Target: a mean nearest-neighbour distance of 2.060 Å for Ti3V2N5 (Immm), within 0.001 Å. Setting: strain along [100] under uniaxial stress. Method: PBEsol in VASP 6.6.1. Calculations are available only at -1.5, -1, -0.5 and 0 %.

A first run at 0 % yields 2.066 Å. The current result is too high. It is known that stretching a crystal usually moves its atoms apart. The search therefore moves to -0.5 %, which gives 2.063 Å. Drawing a straight line through the last two results points to about -1.00 %. At the nearest setting, -1 %, the result is 2.060 Å. The result lies within the tolerance. The search ends after three runs.

The table below lists all runs in the order in which they were made.

```
strain (%)	mean nearest-neighbour distance (Å)
0	2.066
-0.5	2.063
-1	2.060
```